For PbTe (NiAs type), we search for the strain along [0001] under uniaxial stress that yields a transverse strain of 0.86 % within 0.09 %, running LDA calculations in SIESTA. Runs are available at -2, -1, +1 and +2 % and at no other settings.

We begin at +2 % and obtain -0.87 %. The current result is too low, and a crystal that is stretched in one direction usually shrinks across it. The next run therefore uses -1 % and yields 0.42 %. The linear estimate from the last two runs points to about -2.0 %. We run the nearest available setting, -2 %, and obtain 0.88 %. With this result inside the tolerance, the search concludes.